The aim is to find the share of Ga replaced by In at which the volume per atom of AlGa3O6 (Cm) reaches 10.2 Å³, within 0.1 Å³. This is determined from PBEsol calculations in the unnamed code. Only the following settings can be computed: 0, 33.3, 66.7 and 100 %.

The first run, at 66.7 %, gives 11.2 Å³. The value is too high. A single run gives no direction, so a second run follows at 33.3 %, giving 11.1 Å³. Since the last step fell short of the target, the next setting is 0 %. The result is 10.2 Å³. This meets the target within the tolerance. The search ends after three runs.